Question for this entry: at which biaxial strain in the (0001) plane does the minimum optical phonon frequency of ZrHf (WC type) come to 70.89 cm⁻¹ (within 0.70 cm⁻¹)? I answer it with PBEsol runs in SIESTA 5.4.2. For this, I am restricted to runs at -3, -1.5, 0, +1.5 and +3 %.

First setting tried: +3 %. Result: 85.80 cm⁻¹.
My starting point was already at the end of the range, and the result there was too high. That leaves only one direction to go, so the next run was 0 %, which gave 81.59 cm⁻¹.
Closer, but not there yet. Going further in the same direction, -1.5 % gives 76.56 cm⁻¹.
The last two runs, joined by a straight line, point to about -3.2 %. The closest I can take is -3 %, which gives 70.83 cm⁻¹.
Good enough: the result is within tolerance, and I made four runs in total.

All runs from this entry, in the order I carried them out, are in the table below.

```json
[
  {"strain (%)": 3, "min. optical phonon at Γ (cm⁻¹)": 85.80},
  {"strain (%)": 0, "min. optical phonon at Γ (cm⁻¹)": 81.59},
  {"strain (%)": -1.5, "min. optical phonon at Γ (cm⁻¹)": 76.56},
  {"strain (%)": -3, "min. optical phonon at Γ (cm⁻¹)": 70.83}
]
```